# Density of Nb2Mo2CN3 (P3m1) as a function of pressure: locating a target value

For Nb2Mo2CN3 (P3m1), the pressure is sought at which the density equals 8.78 g/cm³ within 0.01 g/cm³. The search uses PBEsol as implemented in Quantum ESPRESSO 7.5. Runs may be carried out at 0, 1.5, 3, 4.5 and 6 GPa, and at no other settings.

The search begins at 0 GPa, where the value is 8.63 g/cm³. It is known that pressure raises the density. With the present value too low, the search therefore moves to 3 GPa, which returns 8.71 g/cm³. Fitting a straight line to the last two results puts the target at roughly 5.6 GPa. The closest setting that can be used is 6 GPa, and it gives 8.78 g/cm³. This falls within tolerance, so the search is complete after three runs.